## Search among crystals of space group P-3m1 for a given maximum zone-centre phonon frequency without LO shift

Which of 9 crystals of space group P-3m1 has a maximum zone-centre phonon frequency without LO shift of 247.0 cm⁻¹, within 10.0 cm⁻¹? We calculate the maximum zone-centre phonon frequency without LO shift for one candidate at a time with PBEsol in VASP. Earlier calculations give the bulk modulus of every candidate. The values are listed below.

| candidate | bulk modulus (GPa) |
|---|---|
| Y2O3 | 151.4 |
| KAu3Se2 | 17.6 |
| SrCd2P2 | 60.9 |
| MnFeTe2 | 77.5 |
| Ca2MgS3 | 66.6 |
| La2O3 | 124.1 |
| Mg2CdBi2 | 41.2 |
| Sc2O3 | 182.0 |
| CuAuSn2 | 92.5 |

The choice follows a trend seen in earlier results for crystals of space group P-3m1. When the bulk modulus is higher, the maximum zone-centre phonon frequency without LO shift is mostly higher too.

1. We start with Ca2MgS3. It gives 342.4 cm⁻¹.
2. This is too high. So a crystal with a lower bulk modulus is next: Mg2CdBi2, with 41.2 GPa. It gives 202.1 cm⁻¹.
3. A straight line through the last two results points to a bulk modulus of about 49.3 GPa. So SrCd2P2, with 60.9 GPa, is next. This gives 256.8 cm⁻¹.

This is the crystal the search looked for.